For ZnGa4CdO8 (C2/m), the share of Ga replaced by Al is sought at which the mean nearest-neighbour distance equals 1.900 Å, with a tolerance of 0.003 Å. The values are obtained from calculations with MACE-MPA-0 in MACE. Results can be obtained at 0, 25, 50, 75 and 100 %, and at no other settings.

A first calculation is carried out at 100 % and returns 1.888 Å. The search began at the edge of the range of settings, where the computed value proved too low. All remaining candidates lie on a single side, and among them 75 % is examined next, with a result of 1.892 Å. Drawing a straight line through the two most recent runs gives an estimate of about 25 %. Of the available settings, 25 % lies nearest, and the run there gives 1.926 Å. The target lies between the results at 25 % and 75 %. The next run is therefore made at 50 %, between these two settings, and gives 1.900 Å. With this result the target of 1.900 Å is met within the tolerance, and the search is complete.